Choosing the pressure at which Co2PI (P-6m2) attains a required density of states near the Fermi level

This section looks for the pressure at which the density of states near the Fermi level of Co2PI (P-6m2) comes to 0.693 states/eV per atom (to within 0.007 states/eV per atom). The calculations use PBE in SIESTA. The choice of settings is limited to 0, 5, 10 and 15 GPa, and no further values can be calculated.

The search starts at 0 GPa. The result there is 0.834 states/eV per atom. With the first setting already at the limit of the range and its result too high, every remaining candidate lies on one side. Next in line is 10 GPa, with a result of 0.722 states/eV per atom. The direction was right, but the step fell short, so we continue to 15 GPa. The result is 0.689 states/eV per atom. That is close enough to the target to count, and the search ends here.